At which biaxial strain in the (11-20) plane does the mean nearest-neighbour distance of InCuO2 (R-3m) reach 1.9316 Å, within 0.0020 Å? PBEsol calculations in VASP 6.6.1 are used to find out. Calculations are available only at -1.6, -0.8, 0, +0.8 and +1.6 %.

The search begins at 0 %, with a result of 1.9147 Å.
The current value is too low. It is known that stretching a crystal usually moves its atoms apart. Accordingly, +1.6 % comes next and yields 1.9307 Å.
This is within the tolerance, so the search ends after two runs.